Our goal is to find, among 10 crystals that contain hafnium, a crystal with a formation energy of -0.609 eV/atom, to within 0.100 eV/atom. The formation energy is calculated with SevenNet-0 in SevenNet, one candidate at a time. From earlier calculations, we already know the mean nearest-neighbour distance of each candidate:

```
candidate   structure  mean nearest-neighbour distance (Å)
Zr4HfP3C2        R-3m                                 2.47
ZrHf3W2N6          R3                                 2.23
CaHfO2F2          R3m                                 2.16
BaNaHfNbO6      F-43m                                 2.21
HfGe        rock salt                                 2.72
Zr2HfWSi4          Pm                                 2.58
Zr4HfO10         I4/m                                 2.21
ZrHf2Nb2N5       Immm                                 2.21
Hf3V2N5          R-3m                                 2.17
ZrHf3N4          Cmmm                                 2.26
```

We can use a trend from earlier results: among crystals that contain hafnium, the mean nearest-neighbour distance and the formation energy mostly rise together. So when the formation energy should be higher, we pick a candidate whose mean nearest-neighbour distance is larger. First up is Zr4HfP3C2, with a formation energy of -1.168 eV/atom. With the value below the target, Zr2HfWSi4 is tried next for its larger mean nearest-neighbour distance of 2.58 Å. The result is -0.705 eV/atom. That settles it: this is the crystal we were looking for, found after two runs.